**The thickness of a film with (110) faces needed for a chosen electron affinity in MgSe (zinc blende)**

The question is at which thickness of a film with (110) faces the electron affinity of MgSe (zinc blende) reaches 2.989 eV, within 0.007 eV. We answer it with r2SCAN calculations in GPAW. Only 4.2, 8.4, 12.6 and 16.8 Å are possible settings for a run here.

Run one, at 12.6 Å: 3.108 eV. Too high, and with a single point the direction is unclear. A second run at 4.2 Å gives 2.994 eV. The result matches 2.989 eV within the tolerance, which ends the search after two runs.